Which of 10 crystals of space group C2 has a band gap of 4.617 eV, within 0.200 eV? We calculate the band gap with PBE+U in VASP 6.6.1, one candidate at a time. The geometries rest on PBE, with which we relax each crystal before the calculations reported here.

For every candidate the mean atomic mass is already known. The table gives it.

\begin{tabular}{lr}
\hline
candidate & mean atomic mass (u) \\
\hline
In2Cu2Se3S & 78.2 \\
In2Cu2Te3S & 96.4 \\
Si2GeO6 & 25.0 \\
TiSi2O6 & 22.2 \\
In2Cu2TeSe2S & 84.3 \\
Si2SnO6 & 30.1 \\
Ti2GeO6 & 29.4 \\
Zr2HfTiSi4O16 & 32.4 \\
ZrSi2O6 & 27.0 \\
TiGe2O6 & 32.1 \\
\hline
\end{tabular}

The choice of the next candidate follows a trend seen in earlier results for crystals of space group C2: a higher mean atomic mass mostly comes with a smaller band gap.

The search starts with Ti2GeO6. Its band gap is 4.038 eV. The value lies below the target. We therefore choose TiSi2O6, with a lower mean atomic mass of 22.2 u, and obtain 4.456 eV. Here the result agrees with the target of 4.617 eV, which identifies this crystal as the one sought.